For TaNbC2 (R-3m), the minimum optical phonon frequency should come to 92.9 cm⁻¹, within 0.3 cm⁻¹, and the task is to find the biaxial strain in the (0001) plane that does this. Calculations are made with PBE in the unnamed plane-wave code. The setup allows runs at -3, -1.5, 0, +1.5 and +3 %, with no settings in between or beyond these.

The run at 0 % comes out at 95.7 cm⁻¹.

That is higher than wanted. A second run at -1.5 %, to find the direction, gives 99.3 cm⁻¹.

The straight line through the two latest points crosses the target at roughly +1.2 %. At +1.5 %, the nearest setting, the value is 92.9 cm⁻¹.

This lies within the tolerance of the target, so the search ends here.